### Finding a target work function among films that contain oxygen

The goal is a work function of 3.3 eV, with a tolerance of 0.1 eV. We go through 11 films that contain oxygen one at a time and calculate the work function with PBEsol in the unnamed plane-wave code. The following table lists the mean nearest-neighbour distance for each candidate, taken from earlier calculations.

| candidate | crystal structure | film | mean nearest-neighbour distance (Å) |
|---|---|---|---|
| Sc6In2O(111) | Fm-3m | 5.1 Å | 2.403 |
| NbSbO2(110) | – | 8 Å, Sb at the surface | 2.051 |
| YWO4(010) | Cmmm | 6.9 Å | 2.002 |
| AuO(001) | C2/c | 7.7 Å | 1.972 |
| BaSrVO4(001) | – | 13 Å, Ba at the surface | 2.108 |
| TiNbO4(010) | Cmmm | 6.8 Å | 1.906 |
| Mn2ZnO6(10-11) | P-31m | 11.9 Å | 1.793 |
| MgZnO2(100) | Cmmm | 7.8 Å | 1.895 |
| AlAgO2(10-10) | R-3m | 5.0 Å | 1.839 |
| Sr2Cu3O5(100) | Cmmm | 5.8 Å | 1.992 |
| Zr13Hf2O10(10-11) | – | 12 Å, Hf at the surface | 2.179 |

The search draws on earlier results for films that contain oxygen, which show that a larger mean nearest-neighbour distance mostly comes with a smaller work function.

1. The first candidate is BaSrVO4(001), with a work function of 1.1 eV.
2. The result lies below the target. We move to a smaller mean nearest-neighbour distance and take AlAgO2(10-10) (1.839 Å), which yields 5.0 eV.
3. A linear estimate from the last two results points to a mean nearest-neighbour distance near 1.956 Å. The closest remaining candidate is AuO(001), at 1.972 Å, and it yields 5.9 eV.
4. For AuO(001), the rule of thumb fails: the result moves away from the target. The mean nearest-neighbour distance is therefore only a rough guide, and we keep searching. To bring the result down toward the target, we choose a larger mean nearest-neighbour distance: NbSbO2(110) with 2.051 Å, giving 3.4 eV.

This crystal matches the target of 3.3 eV, so no further candidate is needed.